# Finding the biaxial strain in the (001) plane at which GaAl3N4 (Pm) reaches a target maximum zone-centre phonon frequency without LO shift

The maximum zone-centre phonon frequency without LO shift of GaAl3N4 (Pm) is to be brought to 704.36 cm⁻¹, within 1.00 cm⁻¹, by choosing the biaxial strain in the (001) plane. The calculations use VASP 6.6.1 with PBEsol. Calculations can be done at 0, +0.75, +1.5 and +2.25 % and at no other setting.

At 0 %, the first run gives 727.04 cm⁻¹. A value that is too high at the outermost setting leaves a single direction open. The search therefore continues with +1.5 % and obtains 711.31 cm⁻¹. By a linear estimate from the last two runs, the target lies at about +2.16 %. The next run is at +2.25 %, the nearest available setting, and gives 703.86 cm⁻¹. With this value the target of 704.36 cm⁻¹ is met, and no further run is needed.